The task is to find the biaxial strain in the (010) plane at which Mg7ZnO8 (P2/m) has an in-plane stress of -12.10 GPa, within 1.00 GPa. Each trial is a PBE calculation in VASP 6.6.1. The settings at which a run can be made are -3, -1.5, +1.5 and +3 %, and none besides.

At +3 % the calculation gives 9.63 GPa. As the current value is too high and more stretching needs more tensile stress, the search moves to +1.5 %. This gives 5.07 GPa. From a linear estimate, about -4.1 % should hit the target. The closest available setting is -3 %, and its result is -11.83 GPa. The value is now close enough to -12.10 GPa, and no further runs are needed.

Collecting the runs together in the order in which they were made gives the following table.

```
strain (%),in-plane stress (GPa)
3,9.63
1.5,5.07
-3,-11.83
```